# Finding the biaxial strain in its plane at which WTe2 (single layer) reaches a target film height

At which biaxial strain in its plane does the film height of WTe2 (single layer) reach 4.182 Å, within 0.004 Å? We answer this with PBEsol calculations in CP2K. The choice is limited to -1.6, -0.8, 0, +0.8 and +1.6 %. A run at a setting in between is not possible.

Our first calculation is at 0 %. It yields 4.221 Å. This is too high. One run does not show which way to go, so we try -1.6 %. It gives 4.263 Å. By a straight line through the last two runs, the target lies near +1.49 %. The nearest setting is +1.6 %. It yields 4.180 Å. The result lies within the tolerance of the target value. We stop.